At which strain along [001] under uniaxial stress does the volume per atom of Ti2V2PdSi3 (Pm) come to 14.54 Å³, within 0.01 Å³? The question was answered with r2SCAN calculations carried out in VASP. Runs are available at -1, 0, +1 and +2 % and at no other settings, which means the setting in question can only be one of these.

The search begins at 0 %, where the result is 14.57 Å³.
It is known that stretching a crystal usually gives it more volume. With the current value too high, this pointed the search toward -1 %, and the run there gave 14.52 Å³.
The settings -1 % and 0 % sit next to each other and their results enclose 14.54 Å³, but both fall outside the tolerance. Of the two, -1 % comes closest, at 14.52 Å³. A straight line drawn between the results meets the target at roughly -0.6 %.